Task: find the biaxial strain in the (001) plane at which the minimum optical phonon frequency of SnSiO4 (Cmmm) reaches 141 cm⁻¹, within 1 cm⁻¹. Calculations use PBEsol in VASP 6.6.1. Runs are possible at 0, +1, +2 and +3 % only.

Start at +3 %. Result: 152 cm⁻¹. Too high on the first run, which used an end setting. The remaining settings all lie on one side. Next: +2 %. Result: 147 cm⁻¹. A linear estimate puts the target near +0.8 %. The run at +1 %, the nearest available, gives 141 cm⁻¹. That meets the target. +1 % gives 141 cm⁻¹. The search took three runs.